### Hunting through crystals that contain lithium for a target minimum optical phonon frequency

I had 13 crystals that contain lithium and wanted one with a minimum optical phonon frequency of 80.0 cm⁻¹, give or take 5.0 cm⁻¹. Using rev-vdW-DF2 in CP2K, I calculated the minimum optical phonon frequency for one candidate after another. The mean atomic mass is already known for all candidates, as listed here:

| candidate | structure | mean atomic mass (u) |
|---|---|---|
| LiGaS2 | I-42d | 35.20 |
| Li2ZnIr | F-43m | 67.87 |
| LiInTe2 | P-4m2 | 94.24 |
| LiInTe2 | R3m | 94.24 |
| BaLiSb | P-6m2 | 88.68 |
| Li3Y | Fm-3m | 27.43 |
| LiCdBi | P4/nmm | 109.44 |
| BaLiAs | P-6m2 | 73.06 |
| KLiTe | P6_3/mmc | 57.88 |
| RbLiSe | P4/nmm | 57.13 |
| Li2AlAg | F-43m | 37.18 |
| BaLiBi | P-6m2 | 117.75 |
| BaLiP | P-6m2 | 58.41 |

Among crystals that contain lithium, earlier results suggest that a higher mean atomic mass mostly goes with a lower minimum optical phonon frequency. That gave me a way to choose.

The search opens with BaLiP, whose minimum optical phonon frequency turns out to be 113.3 cm⁻¹. Since the value is too high, I chose BaLiAs, with a mean atomic mass of 73.06 u, which is higher. The result is 82.3 cm⁻¹. That value is what I was looking for, so the search ends with this crystal.